# Search over share of Ni replaced by Pd for the lattice parameter a of FeNiPt (Cm)

Looking for the share of Ni replaced by Pd that gives FeNiPt (Cm) a lattice parameter a of 2.7417 Å (within 0.0050 Å). Using PBE in the unnamed code. We can compute at 0, 25, 50, 75 and 100 % and at no other settings.

Started at 100 %. Result: 2.7821 Å. The value from the first run was too high. That run was already at an end of the available settings. So the search moves to the one side left. Next is 50 %, with 2.7171 Å. From a straight line through the last two results: about 69 %. Nearest setting, 75 %, gives 2.7414 Å. The result is within the tolerance. The search is finished after three runs.